### Search among crystals that contain phosphorus for a target minimum optical phonon frequency

Of 13 crystals that contain phosphorus, one was sought with a minimum optical phonon frequency of 127 cm⁻¹, within 6 cm⁻¹. The minimum optical phonon frequency was calculated candidate by candidate, using WC in GPAW 26.7.0. Earlier calculations had given the bulk modulus for every candidate. These values are listed below.

| candidate | structure | bulk modulus (GPa) |
|---|---|---|
| Al3AsP2 | I-4m2 | 82 |
| Al3AsP2 | P3m1 | 82 |
| AlP | wurtzite | 87 |
| AlB2AsP2 | I-4m2 | 124 |
| GaP | wurtzite | 87 |
| ScPdP | half-Heusler | 130 |
| GaBP2 | P-4m2 | 118 |
| InP | wurtzite | 68 |
| Al3As2P | P3m1 | 77 |
| BP | wurtzite | 170 |
| Al3P2N | P3m1 | 103 |
| Al4As3P | Amm2 | 76 |
| Ga5As4P | I-4 | 74 |

Previous results for crystals that contain phosphorus had shown that the minimum optical phonon frequency was mostly higher where the bulk modulus was higher. This was used to pick candidates. The first crystal calculated was GaP, with a result of 72 cm⁻¹. Below target, so the search went to GaBP2, whose bulk modulus of 118 GPa is higher. Result: 159 cm⁻¹. The last two results, joined by a straight line, placed the target near a bulk modulus of 107 GPa. The nearest candidate left, Al3P2N at 103 GPa, was run next and gave 87 cm⁻¹. Stopped the search after three runs. The results and the search rule placed the bulk modulus of the wanted crystal between 103 GPa and 118 GPa. No remaining candidate had a bulk modulus in that range. The closest was GaBP2, with 159 cm⁻¹.